For PbI2 (P6_3mc), the question is which number of layers yields a minimum direct gap of 2.136 eV, within 0.020 eV. The answer is sought through LDA calculations performed with Quantum ESPRESSO 7.5. The geometries were not optimised in these runs but taken from relaxations performed with r2SCAN+D3(BJ). The runs were restricted to 1, 2, 3 and 4 layers, and no other settings can be evaluated.

The run at 3 layers returns 2.199 eV. Since the value is too high and the direction is not yet known, 2 layers is tried next. The result is 2.327 eV.

The previous step having gone the wrong way, the run at 4 layers, on the opposite side, follows. It returns 2.139 eV. The value is sufficiently close to the target of 2.136 eV, and the search is complete after three runs.